The formation energy of crystals of three elements: a screening study

We search 12 crystals of three elements for a crystal whose formation energy is -1.8199 eV/atom to within 0.0800 eV/atom. Each candidate is calculated separately with PBEsol, using GPAW.

For each candidate, the mean nearest-neighbour distance is available from earlier calculations:

```
candidate         mean nearest-neighbour distance (Å)
BaPt2B2 (I4/mmm)                               2.4092
In3Au2Sn (R3m)                                 2.8270
Co3AuSn4 (P2/m)                                2.5437
SrAuGe3 (I4mm)                                 2.7285
Zn4TeS3 (Cm)                                   2.3611
InAuSn2 (P-3m1)                                2.8625
In2SnF6 (Fm-3m)                                2.2157
HfGe3O8 (C2/m)                                 1.9176
KMoS2 (P-1)                                    2.5422
In2Ag9Au (Cmmm)                                2.8708
GaCuTe2 (P4/mmm)                               2.7696
Al4CuRh (I422)                                 2.5436
```

We can use a trend from earlier results for crystals of three elements: those with a larger mean nearest-neighbour distance mostly show a higher formation energy.

1. The first candidate is In2Ag9Au, and its formation energy comes out as -0.0619 eV/atom.
2. This is too high, so we move to a crystal with a smaller mean nearest-neighbour distance: In2SnF6, with 2.2157 Å. It gives -2.0930 eV/atom.
3. We next take Zn4TeS3, whose mean nearest-neighbour distance of 2.3611 Å is closest to the linear estimate of 2.3038 Å from the last two results. It gives -0.6648 eV/atom.

After three runs, we stop the search without having found the crystal we were looking for. The rule we followed, together with the values obtained so far, places the wanted mean nearest-neighbour distance between 2.2157 Å and 2.3611 Å. No candidate left on the list lies in that interval. The nearest value we obtained was -2.0930 eV/atom, for In2SnF6.